The aim was a strain normal to the plane of -1.086 % for HfTi3O8 (C2/m), with a tolerance of 0.200 %, reached by varying the biaxial strain in the (100) plane. All runs were done in UPET at the PET-MAD-S 1.6 level. Runs were available for -2, -1, +1 and +2 %, and only for these.

The first run, at -1 %, gave 1.239 %. The value so far was too high. Because a crystal that is stretched in a plane usually gets thinner across it, the next run used +1 %, which gave -1.209 %. The search ended here, since the result was within the tolerance. An interpolation between the runs placed exactly -1.086 % near +0.90 %.